For CaCd2P2 (P-3m1), the pressure is sought at which its lattice parameter c comes to 6.98 Å, within 0.01 Å, by means of PBE calculations performed with Quantum ESPRESSO 7.5. Calculations are available only at 0, 1.5, 3 and 6 GPa, so the answer can be given only in terms of these settings.

The first run, at 6 GPa, gives 6.79 Å. The value obtained so far is too low, and since pressure usually shortens the lattice parameters, the next run was placed at 3 GPa, which gave 6.91 Å.

Drawing a straight line through the two most recent runs places the target at roughly 1.2 GPa, so the next run is made at the nearest available setting, 1.5 GPa, and gives 6.98 Å. This falls within the tolerance around the target of 6.98 Å, so the search closes after three runs.